Share of Se replaced by Te needed for a chosen lattice parameter b in ZrSnSe3S (single layer)

At what share of Se replaced by Te does the lattice parameter b of ZrSnSe3S (single layer) reach 6.8529 Å, within 0.0100 Å? Calculations with SevenNet-l3i5 in SevenNet were used to find out. Bear in mind that we can only look at 0, 33.3, 66.7 and 100 %, since those are the settings for which runs can be done here.

Starting from 100 %, the first result is 6.9004 Å. The first run sat at one end of the available settings and its value came out too high. That leaves only the settings on one side, so the next run uses 33.3 %, which gives 6.7129 Å.

The results at 33.3 % and 100 % fall on either side of the target. A run at 66.7 %, in between, gives 6.8596 Å. This is within the tolerance of the target, so the search stops here after three runs.